Here we search 15 crystals that contain aluminium for an elastic constant C33 of 160.8 GPa, allowing 6.0 GPa. The calculations use EAM in LAMMPS 22 Jul 2025 and treat one candidate at a time. The following table gives the mean nearest-neighbour distance for each candidate, as obtained in earlier calculations.

| candidate | mean nearest-neighbour distance (Å) |
|---|---|
| Al2Cu5Pt (R-3m) | 2.55 |
| Al5Ag2 (R-3m) | 2.86 |
| TiAl2Ag (R3m) | 2.88 |
| AlPd7 (I4/mmm) | 2.75 |
| Al5Ni (R-3c) | 2.72 |
| AlNiCu3 (R3m) | 2.55 |
| Al2Ni5Pt (R-3m) | 2.49 |
| Al5Cu (R-3c) | 2.81 |
| AlPt4 (I4/m) | 2.77 |
| AlCuAu2 (I-4m2) | 2.81 |
| TiAlAg (P3m1) | 2.89 |
| TaAl5CuW (P4/mmm) | 2.72 |
| AlAg (P4/mmm) | 2.86 |
| Ti2AlCu (P4/mmm) | 2.77 |
| Al6CoPt3 (P3m1) | 2.55 |

Among crystals that contain aluminium, a larger mean nearest-neighbour distance has mostly gone together with a lower elastic constant C33 in earlier results. This helps us decide which candidate to try next. For TiAlAg, the first crystal we calculate, the elastic constant C33 is 122.8 GPa. Since the value is too low, the next candidate should have a smaller mean nearest-neighbour distance. We take AlCuAu2, with 2.81 Å, which gives 162.8 GPa. This crystal is the one we were looking for, so the search ends here.